**Data on Hf2Ta3C5 (R-3m): biaxial strain in the (0001) plane and the resulting mean nearest-neighbour distance**

The question is which biaxial strain in the (0001) plane gives Hf2Ta3C5 (R-3m) a mean nearest-neighbour distance of 2.218 Å, within 0.002 Å. It is answered by calculations with PBEsol, carried out in the unnamed plane-wave code. Calculations are available only at the following settings: -2, -1, 0, +1 and +2 %.

The search begins at 0 %, which gives 2.239 Å. It is known that stretching a crystal usually moves its atoms apart. With the current value too high, the next run therefore uses -2 % and returns 2.219 Å. This value is acceptable, being within the tolerance, and the search concludes with two runs in all.